The mean nearest-neighbour distance of ZnBeS2 (R3m) should come to 2.1652 Å, within 0.0010 Å. The biaxial strain in the (0001) plane that achieves this is sought with r2SCAN-L in VASP. The available settings are -1.6, -0.8, 0, +0.8 and +1.6 %, and nothing in between can be run.

At +1.6 %, the first result is 2.1700 Å.

Because stretching a crystal usually moves its atoms apart, a value that is too high calls for a move toward +0.8 %. There the result is 2.1654 Å. Close enough to 2.1652 Å. The search stops after two runs.